Goal: a lattice parameter a of 4.38 Å for SiC (zinc blende), within 0.01 Å, by choice of share of Si replaced by Ge. The runs are done with CHGNet 0.3.0 in the chgnet package. The calculations can be set up for the following settings and no others: 0, 25, 50, 75 and 100 %.

A first run at 100 % returns 4.61 Å. The first result, taken at an end of the range, was too high. This leaves only one direction open. Running with 75 % gives 4.54 Å. A straight line through the last two points hits the target at about 18 %. At 25 %, the closest available, we obtain 4.43 Å. A straight line through the last two runs reaches the target at about 2 %. The nearest available setting is 0 %, which gives 4.38 Å. This meets the target of 4.38 Å within the tolerance, and the search stops.

All runs from this section are collected in the following table in the order they were carried out.

```
share replaced (%)  a (Å)
100                  4.61
75                   4.54
25                   4.43
0                    4.38
```